# Finding the pressure at which SrAgOF (P4/nmm) reaches a target density

Which pressure gives SrAgOF (P4/nmm) a density of 6.44 g/cm³? We accept results within 0.03 g/cm³. The calculations use SIESTA with WC. Only a fixed set of settings can be used. These are 0, 2, 4 and 8 GPa.

Our first calculation is at 0 GPa. It yields 6.29 g/cm³. With the value too low, and knowing that pressure raises the density, we choose 2 GPa. This run gives 6.43 g/cm³. The result lies within the tolerance of the target value. We stop.